Tuning the density of InAgS2 (R-3m) by pressure

Which pressure gives InAgS2 (R-3m) a density of 6.2 g/cm³, within 0.1 g/cm³? Runs with HSE06 in the unnamed code settle it. The available settings are 0, 4, 8 and 16 GPa, and no others can be run.

At 0 GPa the result is 5.9 g/cm³. The current value is too low. It is known that pressure raises the density. This points to 8 GPa, and the run there gives 6.5 g/cm³. A straight line through the last two runs reaches the target at about 4.0 GPa. The nearest available setting is 4 GPa, which gives 6.2 g/cm³. Close enough to the target. Search finished after three runs.

The table below lists all runs in the order they were made.

| pressure (GPa) | density (g/cm³) |
|---|---|
| 0 | 5.9 |
| 8 | 6.5 |
| 4 | 6.2 |